At which biaxial strain in the (0001) plane does Sb (R-3m) have a density of 6.30 g/cm³, to within 0.01 g/cm³? Calculations with r2SCAN in VASP 6.6.1 are used to answer this. We can run the calculations at -2.4, -1.2, 0, +1.2 and +2.4 %, and at no other settings.

Starting at −2.4 %, the calculation gives 6.52 g/cm³. So far the result is too high. It is known that stretching a crystal usually lowers its density. Following this, the search moves to −1.2 % and obtains 6.48 g/cm³.

Not far enough yet. Continuing in the same direction to 0 % gives 6.42 g/cm³. The linear estimate through the last two points is about +2.4 %. At +2.4 %, the nearest setting available, the result is 6.29 g/cm³. With this result inside the tolerance, no further runs are needed.